We have 10 crystals with the zinc-blende structure and want the one whose minimum direct gap is 3.470 eV, within 0.100 eV. Each candidate gets its own PBE+D3 calculation in VASP 6.6.1, one after another.

The earlier calculations give us the volume per atom of every candidate, as the table shows:

| candidate | volume per atom (Å³) |
|---|---|
| AlP | 20.53 |
| GaP | 20.46 |
| MgSe | 25.89 |
| SiC | 10.40 |
| ZnSe | 22.68 |
| GaAs | 23.25 |
| InP | 25.90 |
| AlSb | 29.73 |
| BP | 11.57 |
| SnC | 16.35 |

So, going by earlier results for crystals with the zinc-blende structure, a larger volume per atom mostly means a smaller minimum direct gap, and that is how the candidate is chosen.

Beginning with InP, we get a minimum direct gap of 0.555 eV.

We're below the target, so we pick BP, whose volume per atom of 11.57 Å³ is smaller. That gives 3.415 eV.

This is the one we wanted, and the search ends after two runs.